Among 10 crystals of space group I-42d, a density of 4.58 g/cm³ (tolerance 0.04 g/cm³) is sought. Each candidate is calculated in turn with SevenNet-l3i5 using SevenNet. The following table gives the known mean atomic mass of every candidate.

\begin{tabular}{lr}
\hline
candidate & mean atomic mass (u) \\
\hline
CdSiAs2 & 72.58 \\
BaGeH2O4 & 34.50 \\
SiTe2 & 94.43 \\
CdSnAs2 & 95.24 \\
CdGeAs2 & 83.72 \\
ZnBeO2 & 26.60 \\
CdSiSb2 & 96.00 \\
MgSiN2 & 20.10 \\
GeSiC2 & 31.18 \\
In2SnTe & 118.99 \\
\hline
\end{tabular}

Among crystals of space group I-42d, a higher mean atomic mass mostly goes with a higher density, according to earlier results. The search uses this.

1. First calculated: CdSiSb2, at 5.08 g/cm³.
2. Too high. The next choice is CdGeAs2, whose mean atomic mass is lower at 83.72 u. It yields 5.27 g/cm³.
3. CdGeAs2 does not follow the rule of thumb: its result moved away from the target. Other factors besides mean atomic mass play a part. Since the value is above the target, a candidate with a lower mean atomic mass follows: GeSiC2, at 31.18 u. Result: 4.57 g/cm³.

It matches the target of 4.58 g/cm³. Search complete after three runs.